Screening crystals that contain hafnium for a chosen transverse speed of sound

Among 14 crystals that contain hafnium, I looked for one with a transverse speed of sound of 3.37 km/s (within 0.07 km/s), calculating the candidates one after another with PET-MAD-S 1.6 in UPET.

The table below gives the mean atomic mass of each candidate, which is already available.

```
candidate	mean atomic mass (u)
Hf3TaSiC (Aem2)	126
ZrHf2WC4 (C2/m)	85
Ca3ZrHf2N6 (C2/m)	54
ZrHfN2 (Fdd2)	74
Hf2Ti3C5 (R-3m)	56
HfWO4 (Pc)	71
HfTiN2 (P-6m2)	64
Hf2V2Si3Ge (Pm)	77
SrHfO3 (cubic perovskite)	63
HfSiGePbO8 (P-1)	51
Hf6AlSiC4 (P-6m2)	98
HfS2 (Fd-3m)	81
HfTiWMoSi4 (Pmm2)	77
Ca3Zr2HfN6 (C2/m)	47
```

In earlier results for crystals that contain hafnium, those with a higher mean atomic mass have mostly had a lower transverse speed of sound, and this guides the choice here.

Starting with Ca3Zr2HfN6, the calculation gives 4.73 km/s. That is too high, so the next candidate should have a mean atomic mass that is higher: ZrHf2WC4, with 85 u. It gives 3.66 km/s. A linear estimate from the last two results points to a mean atomic mass of roughly 95 u. The nearest remaining crystal is Hf6AlSiC4 (98 u), and its result is 3.24 km/s. Unfortunately this one ends without a hit. Every result so far, read together with the rule that steered the search, points to a mean atomic mass between 85 u and 98 u, and none of the candidates we haven't tried yet lies in that range. For the record, Hf6AlSiC4 came closest to 3.37 km/s with 3.24 km/s.